Target: a density of 7.03 g/cm³ for Ba2TiSnO6 (Fm-3m), within 0.02 g/cm³. The setting varied is pressure, and each run uses LDA in GPAW. No settings other than 0, 3, 6 and 9 GPa are available for calculation.

Starting at 0 GPa gives 6.91 g/cm³. Current value: too low. As pressure raises the density, the search turns to 3 GPa, which returns 7.02 g/cm³. That meets the target of 7.03 g/cm³ within the tolerance, and the search stops after two runs.